**Finding a target density among crystals that contain silicon**

Which of 10 crystals that contain silicon has a density of 5.08 g/cm³, within 0.20 g/cm³? I calculated the density with LDA in CP2K 2026.2, one candidate at a time.

I already had the mean atomic mass for each candidate, as given below.

```
candidate,mean atomic mass (u)
Si3Sn (Fmm2),50.7
SiO2 (rutile),20.0
CdCu2SiTe4 (Aem2),97.2
VFe2Si (Heusler),47.7
MnCo2Si (Heusler),50.2
Si3Ge3N8 (Pm),29.6
Si5Sn2Pb (Cmm2),73.1
SiGe2Pb (Cm),95.1
Si7Sn (I-42m),39.4
Si3C (P3m1),24.1
```

For crystals that contain silicon, earlier results indicate that a higher mean atomic mass mostly goes with a higher density, and I chose the candidates with this in mind.

1. For the first candidate, SiO2, the density is 4.34 g/cm³.
2. Since the result is too low, the next candidate has a higher mean atomic mass. I chose Si3Ge3N8 (29.6 u), which gives 4.45 g/cm³.
3. Too low, so I looked for a higher mean atomic mass and took Si7Sn (39.4 u). The result is 3.13 g/cm³.
4. The rule of thumb failed for Si7Sn, whose result moved away from the target. The mean atomic mass is not the only factor, so I went on with the search. Since the result is too low, the next candidate has a higher mean atomic mass. I chose Si5Sn2Pb (73.1 u), which gives 4.99 g/cm³.

So this is the crystal that the search was meant to find, reached after four runs.